Determination of the biaxial strain in the (001) plane at which SrCa2F6 (I4/mmm) attains a specified band gap

Calculations with PBE in VASP are used to establish the biaxial strain in the (001) plane that gives SrCa2F6 (I4/mmm) a band gap of 6.68 eV, to within 0.03 eV. The available settings are restricted to -2, -1, 0, +1 and +2 %.

The first run, at 0 %, gives 6.86 eV. This is too high. Since one run does not show which direction to take, a second run is made at +1 %, giving 6.76 eV. A linear estimate from the last two results places the target near +1.8 %. The closest setting available is +2 %, which yields 6.63 eV. The search ends without a suitable setting. The neighbouring settings +1 % and +2 % give results on either side of the target, 6.68 eV, and both lie outside the tolerance. The nearest result, 6.63 eV, belongs to +2 %. Linear interpolation places the target at about +1.6 %.